The aim was to find the biaxial strain in the (001) plane for which the band gap of AlGaIn2N4 (Cm) equals 0.704 eV within 0.010 eV. All runs used PBEsol in VASP 6.6.1. Calculations are available only at the following settings: 0, +0.8, +1.6 and +2.4 %.

We began at 0 %, which yields 0.839 eV.

The first run used the extreme setting and returned a value that was too high. This left settings on a single side of it, of which +1.6 % was tried next. The result was 0.704 eV.

This agrees with the target of 0.704 eV within the tolerance, and the search ends after two runs.